### Target refractive index within crystals of space group Cmc2_1 that contain oxygen: candidate search

The refractive index is calculated with PBEsol in the unnamed plane-wave code for one candidate at a time, until one of 9 crystals of space group Cmc2_1 that contain oxygen gives 1.8 within 0.1.

The table below lists the minimum direct gap of every candidate, as obtained in earlier calculations.

```
candidate  minimum direct gap (eV)
Ti2N2O                        2.19
Ge2N2O                        2.91
Li2PNO2                       5.78
LuTaO4                        3.84
MgZrTiO5                      3.39
Si2N2O                        4.94
LaTaO4                        3.46
YTaO4                         3.86
ScTaO4                        3.47
```

For crystals of space group Cmc2_1 that contain oxygen, earlier calculations indicate that the refractive index is mostly lower where the minimum direct gap is larger. Candidates are selected with this in mind.

1. First, Ge2N2O is calculated. Its refractive index is 2.0.
2. Too high. A larger minimum direct gap is chosen next, that of LuTaO4 (3.84 eV), which yields 2.2.
3. The result for LuTaO4 moved away from the target, against the rule of thumb, so the minimum direct gap is not all that counts. The search is continued. Since the value is too high, Si2N2O is calculated next for its larger minimum direct gap of 4.94 eV. The result is 1.8.

With three runs made in total, this crystal is identified as the one sought.